The aim is to find the biaxial strain in the (10-10) plane at which the density of Sb (R-3m) reaches 6.560 g/cm³, within 0.009 g/cm³. This is determined by calculations with PET-MAD-S 1.6 in UPET 0.3.1. Results may be obtained at -2.25, -1.5, -0.75 and 0 %, but not at intermediate or other settings.

The first run, at 0 %, gives 6.381 g/cm³. At this stage the result was too low. It is known that stretching a crystal usually lowers its density. Accordingly, the search moved to −1.5 %, where the calculated value was 6.496 g/cm³. A linear estimate from the last two runs places the target near −2.33 %. The closest available setting is −2.25 %, which gives 6.554 g/cm³. This satisfies the tolerance. In total the search comprised three runs.